Out of 8 crystals that contain tin, I looked for one with a formation energy of -2.358 eV/atom, within 0.080 eV/atom. Each candidate was calculated in turn using SevenNet-0 in SevenNet. The table below lists the volume per atom of each candidate, taken from earlier calculations.

| candidate | volume per atom (Å³) |
|---|---|
| Si2SnCO8 (C2) | 12.812 |
| CaCuAuSn2 (P2/c) | 23.366 |
| Hf2TiSnO8 (P2) | 11.954 |
| Si3Ge8Sn6C3 (Pm) | 22.135 |
| ZrSiSn2O8 (P3m1) | 26.474 |
| Sn4PbTe4Se (I4/mmm) | 32.377 |
| Cu2ZnSnSe4 (I-42m) | 23.908 |
| Sn4Se3S5 (Cm) | 25.863 |

In earlier results for crystals that contain tin, the volume per atom and the formation energy mostly rise together, with a larger volume per atom going with a higher formation energy, and this guided the choice.

The first candidate is CaCuAuSn2, and its formation energy comes out as -0.416 eV/atom. Since the result is too high, I moved to Si2SnCO8, whose volume per atom is smaller at 12.812 Å³, and this gives -1.949 eV/atom. The last two results give a linear estimate of about 9.996 Å³ for the volume per atom. Among those left, Hf2TiSnO8 comes nearest at 11.954 Å³, and its result is -2.962 eV/atom. The search therefore ended without a match. On the basis of the results so far and the rule guiding the search, the crystal being sought should have a volume per atom between 11.954 Å³ and 12.812 Å³, yet none of the untried candidates falls within that range. The closest result was that of Si2SnCO8, at -1.949 eV/atom.